A crystal with the wanted electron affinity among films with (010) faces that contain tellurium

Which of 14 films with (010) faces that contain tellurium has an electron affinity of 4.019 eV, to within 0.040 eV? I answer it with HSE06@PBE in GPAW, one candidate after another. The structures come from an earlier relaxation with r2SCAN, not with the method used here. We already have the band gap for every candidate from earlier calculations. They are:

```
candidate,crystal structure,film,band gap (eV)
ZnCdTe2(010),Cm,8.8 Å,2.293
Mg2Zn4Te3S3(010),Cm,18.5 Å,2.167
ZnBeHgTe3(010),Cm,4.3 Å,2.704
ZnCdHgTe3(010),Imm2,6.7 Å,1.870
Cd3Te2Se(010),Imm2,13.5 Å,1.734
LaAsTe(010),Pnma,8.3 Å,1.336
Cd2TeSe(010),Pmn2_1,8.9 Å,2.001
MgCdHgTe3(010),Imm2,9.2 Å,1.989
TlAgTe(010),Pnma,7.3 Å,1.260
Cd2HgTe2S(010),Imm2,8.9 Å,1.437
Zn2BeTeS2(010),Imm2,7.8 Å,2.433
BeCd4Te3Se2(010),Cm,6.5 Å,2.339
MgCd2Te2Se(010),Cm,6.7 Å,2.570
GeSnTe2(010),Cm,6.4 Å,0.880
```

The choice follows a trend from earlier results for films with (010) faces that contain tellurium: a larger band gap mostly comes with a smaller electron affinity. First comes Zn2BeTeS2(010). Its electron affinity is 2.938 eV. The result falls short, so a crystal with a smaller band gap comes next. For GeSnTe2(010) (0.880 eV) I get 4.046 eV. That is within the tolerance, so this is the crystal the search was for.